## Screening films that contain hafnium for a target density of states near the Fermi level

Among 11 films that contain hafnium, one with a density of states near the Fermi level of 0.264 states/eV per atom (tolerance 0.040 states/eV per atom) is sought. Candidates are calculated one after the other with PBEsol in the unnamed code. Earlier calculations provide the mean nearest-neighbour distance for every candidate, as summarised below.

```
candidate      crystal structure                     film  mean nearest-neighbour distance (Å)
ZrHfN(100)                  Cmmm                    3.7 Å                                 2.18
HfCr2(10-10)            P6_3/mmc                    8.6 Å                                 2.49
HfTiB2(100)               Pmn2_1                    9.4 Å                                 2.07
HfGeTe(100)                    –  10 Å, Ge at the surface                                 2.80
HfTiSi4(110)                F222                    4.2 Å                                 2.46
Hf2Ta3C5(010)               Immm                    6.8 Å                                 2.18
HfB2(10-11)               P6/mmm                   10.6 Å                                 2.00
ZrHfSn(10-10)              P-62m                    6.7 Å                                 2.89
ZrHfCN(11-20)                R3m                    8.1 Å                                 2.18
Hf2Cu(001)                I4/mmm                   16.5 Å                                 2.78
HfCo2Si2(100)             I4/mmm                    5.5 Å                                 2.31
```

Earlier results for films that contain hafnium show that those with a larger mean nearest-neighbour distance mostly have a higher density of states near the Fermi level. This guides the choice of the next candidate.

The search begins with HfCo2Si2(100). Its calculated density of states near the Fermi level is 1.021 states/eV per atom. The result lies above the target. We therefore move to a smaller mean nearest-neighbour distance and calculate HfB2(10-11) (2.00 Å), which yields 0.254 states/eV per atom. It matches the target of 0.264 states/eV per atom within the tolerance, and the search stops after two runs.